Which of 8 crystals with the fluorite structure has a Fermi velocity of 7.83 ×10⁵ m/s, within 0.20 ×10⁵ m/s? The Fermi velocity is calculated with LDA in FLEUR MaX-R8.1, one candidate at a time. These calculations start from structures already relaxed with r2SCAN. The table lists the mean atomic mass of each candidate, which is already known:

```json
[
  {"candidate": "LuH2", "mean atomic mass (u)": 59.0},
  {"candidate": "NiSi2", "mean atomic mass (u)": 38.3},
  {"candidate": "IrSi2", "mean atomic mass (u)": 82.8},
  {"candidate": "TiH2", "mean atomic mass (u)": 16.6},
  {"candidate": "ScH2", "mean atomic mass (u)": 15.7},
  {"candidate": "CaSi2", "mean atomic mass (u)": 32.1},
  {"candidate": "AuO2", "mean atomic mass (u)": 76.3},
  {"candidate": "CoSi2", "mean atomic mass (u)": 38.4}
]
```

Earlier results for crystals with the fluorite structure show that a higher mean atomic mass mostly goes with a higher Fermi velocity. This guides the choice among these candidates. First comes TiH2. The calculated Fermi velocity is 1.91 ×10⁵ m/s. Since the result is too low, the next choice is IrSi2, with a higher mean atomic mass of 82.8 u. The calculation gives 7.94 ×10⁵ m/s. The result matches the target within the tolerance. The search ends with this crystal after two runs.